Calculations with SevenNet-0 in SevenNet are used to find the share of Co replaced by Ru at which Co5Mo3 (R32) has a volume per atom of 13.915 Å³, within 0.100 Å³. Calculations can be performed at 0, 20, 60, 80 and 100 % only.

The first run, at 100 %, gives 14.774 Å³. With the first run at an end of the range and its value too high, only one direction is left to explore. The workflow continues with 80 %: 14.455 Å³. A straight line through the last two runs reaches the target at about 46 %. The nearest available setting is 60 %, which gives 13.847 Å³. The result matches the target 13.915 Å³ within the tolerance, so no further runs are needed.

For reference, the runs described above appear below in the order of execution.

| share replaced (%) | volume per atom (Å³) |
|---|---|
| 100 | 14.774 |
| 80 | 14.455 |
| 60 | 13.847 |